**Crystals that contain magnesium: search for a given formation energy**

We searched 12 crystals that contain magnesium for one with a formation energy of -1.1451 eV/atom (within 0.1000 eV/atom). Candidates were calculated one after another with optB88-vdW in SIESTA 5.4.2.

Earlier calculations had given the mean nearest-neighbour distance for every candidate, as shown in the following table.

<table>
<tr><th>candidate</th><th>mean nearest-neighbour distance (Å)</th></tr>
<tr><td>MgTiO3 (C2/c)</td><td>1.8526</td></tr>
<tr><td>MgSnO2 (P4mm)</td><td>2.0853</td></tr>
<tr><td>MgSiO3 (C2/c)</td><td>1.7187</td></tr>
<tr><td>NaMgGe (P4/nmm)</td><td>2.9065</td></tr>
<tr><td>LaMg (CsCl type)</td><td>3.4160</td></tr>
<tr><td>MgV2ZnF10 (C2)</td><td>1.9331</td></tr>
<tr><td>Mg2Sn (antifluorite)</td><td>2.9473</td></tr>
<tr><td>Mg2Cd3O5 (Imm2)</td><td>2.0786</td></tr>
<tr><td>Mg5ZnO6 (P31m)</td><td>1.9956</td></tr>
<tr><td>MgZnCo2F10 (C2)</td><td>1.9275</td></tr>
<tr><td>LiMgSb (P4/nmm)</td><td>2.8486</td></tr>
<tr><td>LiMgAgSn (F-43m)</td><td>2.9261</td></tr>
</table>

The choice followed earlier results for crystals that contain magnesium, in which a larger mean nearest-neighbour distance was mostly accompanied by a higher formation energy.

We started with MgTiO3, which gave -3.3142 eV/atom.

The value was below the target. We moved to a larger mean nearest-neighbour distance and took LiMgSb (2.8486 Å), which gave -0.5543 eV/atom.

This was too high, so a crystal with a smaller mean nearest-neighbour distance came next: MgSnO2, whose mean nearest-neighbour distance is 2.0853 Å. It gave -2.0492 eV/atom.

Between 2.0853 Å and 2.8486 Å was where the mean nearest-neighbour distance of the wanted crystal should have been, according to the search rule and the results collected. When the search ended, no candidate left untried had a mean nearest-neighbour distance in that range. The result nearest to it came from LiMgSb, at -0.5543 eV/atom.